### Finding the pressure for a target lattice parameter a in RbSrLaTeO6 (F-43m)

Calculations with PBE in VASP are used to find a suitable pressure for RbSrLaTeO6 (F-43m). The target is a lattice parameter a of 8.56 Å. The tolerance is 0.01 Å. Only the settings 0, 1.5, 3, 4.5 and 6 GPa are available for runs.

At 0 GPa, the first run gives 8.62 Å.

The current value is too high. It is known that pressure usually shortens the lattice parameters. The search therefore moves to 3 GPa, which gives 8.55 Å. With 8.55 Å, the run at 3 GPa satisfies the target. No further runs are needed. The search used two runs.